Here I determine, with PBE calculations in GPAW 26.7.0, the strain along [0001] under uniaxial stress at which Al2AsP (P3m1) has a band gap of 1.702 eV within 0.005 eV. Runs were possible only at -3, -2, -1 and 0 %, so the answer is limited to these settings.

At 0 %, the first result is 1.713 eV. At the extreme setting used first, the computed value is too high. The remaining settings lie on a single side, and -1 % is taken next. It gives 1.686 eV. I could not find a setting within the tolerance. -1 % and 0 % are adjacent settings whose results bracket 1.702 eV, yet both miss it. 0 % comes closest, at 1.713 eV. Interpolating linearly between them puts the target at about -0.4 %.